For SnTeO3 (R3c), I look for the pressure at which the width of the top valence band comes to 0.44 eV, within 0.01 eV, using PBE in the unnamed plane-wave code. The available runs cover 0, 0.3, 0.7, 1.5, 5 and 7.5 GPa, with nothing in between.

The first result, at 5 GPa, is 0.56 eV.
That is too high, and one run does not tell me which way to go, so I make a second run at 1.5 GPa. It gives 0.48 eV.
The linear estimate from the last two runs puts the target at about −0.25 GPa. At 0 GPa, the closest setting I can use, the value is 0.39 eV.
A straight line through the last two results points to about 0.83 GPa. I run 0.7 GPa, the closest setting available, and it gives 0.44 eV.
This meets the target 0.44 eV within the tolerance, so no further runs are needed.